Among 12 crystals that contain phosphorus, I searched for one whose density is 3.73 g/cm³ to within 0.10 g/cm³. Each candidate was calculated separately with PBEsol+D3(BJ) in SIESTA.

For every candidate, the mean atomic mass was known beforehand. It is listed below.

```
candidate        mean atomic mass (u)
Ga2AsP (R3m)                    61.34
AlGaInP3 (Cm)                   50.74
Ga7Sb4P3 (Imm2)                 76.29
Al3P2N (P3m1)                   26.15
Ga3As2P (Imm2)                  65.00
Ga2InP3 (Imm2)                  57.86
AlGa3P4 (I-42m)                 45.01
In3As2P (Imm2)                  87.55
Al7Sb4P3 (Imm2)                 54.92
Al2BP3 (Imm2)                   26.28
Ga5As2P3 (R3m)                  59.14
Al3As2P (Imm2)                  43.63
```

I guide the choice by a trend seen in earlier results for crystals that contain phosphorus: those with a higher mean atomic mass mostly have a higher density.

I started with Ga5As2P3 and obtained 4.69 g/cm³. Since the value exceeds the target, I took Al3As2P, whose mean atomic mass is lower at 43.63 u. The result was 3.32 g/cm³. The two latest results, joined by a straight line, point to a mean atomic mass of roughly 48.27 u. I chose AlGaInP3, whose mean atomic mass of 50.74 u is closest, and got 3.89 g/cm³. A straight line through the last two results puts the target at a mean atomic mass of about 48.74 u. Of the remaining candidates, AlGa3P4 comes nearest (45.01 u), and it gave 3.74 g/cm³. That matches the target of 3.73 g/cm³ within the tolerance, so this is the crystal I was after.